I look for an effective electron mass of 0.07 mₑ, within 0.01 mₑ, among 9 crystals that contain gallium. The calculations are done with optB88-vdW in VASP 6.6.1, one crystal at a time. I should add that the structures themselves were relaxed earlier with PBE+D3(BJ), not with the method used for these values. Here is the band gap of each candidate, as found in earlier calculations.

| candidate | structure | band gap (eV) |
|---|---|---|
| Ga7InSe8 | P3m1 | 0.5 |
| Ga2SeS | P3m1 | 1.0 |
| GaInSe2 | P6_3mc | 0.3 |
| GaInSeS | P-6m2 | 0.5 |
| GaInS2 | P6_3mc | 0.9 |
| Ga3InSe2S2 | P3m1 | 0.8 |
| Ga8TeSe7 | P3m1 | 0.4 |
| GaCuCl4 | P2/m | 0.6 |
| Ga2TeSe | P6_3mc | 0.3 |

Earlier results tell me that, for crystals that contain gallium, the effective electron mass mostly follows the band gap. This guides which candidate I try next. My first choice is Ga7InSe8, with a result of 0.09 mₑ. That is too high, so I turn to a crystal with a smaller band gap: Ga8TeSe7, at 0.4 eV. It gives 0.09 mₑ. The result is too high. The next candidate should have a smaller band gap, so I take GaInSe2, with 0.3 eV, and obtain 0.07 mₑ. GaInSe2 meets the target of 0.07 mₑ with 0.07 mₑ, after three runs.